The strain along [1-100] under uniaxial stress at which ZrSnSe2S2 (P3m1) reaches a target density

The question here is which strain along [1-100] under uniaxial stress gives ZrSnSe2S2 (P3m1) a density of 5.279 g/cm³, to within 0.006 g/cm³. Calculations with LDA, run in CP2K 2026.2, are used to answer it. We can perform runs at -2, -1, 0, +1 and +2 %, but at no other settings.

We begin at 0 %, which yields 5.261 g/cm³. The present result is too low, and stretching a crystal usually lowers its density. This points to -1 % as the next setting. There the value comes out at 5.289 g/cm³. No available setting meets the target. The neighbouring settings -1 % and 0 % give results on either side of 5.279 g/cm³, yet both fall outside the tolerance. Of the two, -1 % comes closest at 5.289 g/cm³, and linear interpolation places the target at about -0.6 %.